**Which of the crystals of four elements has the wanted density?**

Which of 12 crystals of four elements has a density of 7.575 g/cm³, within 0.200 g/cm³? To answer this, we calculate the density with r2SCAN in GPAW 26.7.0, one candidate at a time. For each candidate we already know the mean atomic mass, as the following table shows.

```
candidate    structure  mean atomic mass (u)
FeCoPdPt          Pmmm                   104
Sr3Hf3In2C2      P-4m2                   105
ZnCd2SeS2         P3m1                    72
Si3GeSn2N8          Pm                    36
In2SiGeO7           Cm                    40
K2PbPBr           Cmmm                    79
Ga2GeTe2Se2      I-4m2                    89
BaHfSO2         P4/mmm                    76
TiNbW2Si4         Pmm2                    78
GaCuSiSe4          I-4                    68
AlHgSbS            R3m                    95
Cs2NaAlH6        Fm-3m                    32
```

Since earlier results for crystals of four elements show that a higher mean atomic mass mostly goes with a higher density, we can use the mean atomic mass to guide the choice.

1. Our first choice is Cs2NaAlH6, and its density turns out to be 3.377 g/cm³.
2. That is too low, so the next candidate should have a higher mean atomic mass: ZnCd2SeS2, at 72 u. It gives 4.920 g/cm³.
3. As the value falls short of the target, a crystal with a higher mean atomic mass is chosen next. This is AlHgSbS, at 95 u, and the result is 5.689 g/cm³.
4. Below the target: a higher mean atomic mass is needed, and Sr3Hf3In2C2, at 105 u, gives 7.504 g/cm³.

With this result the search ends: this crystal is the one that was looked for.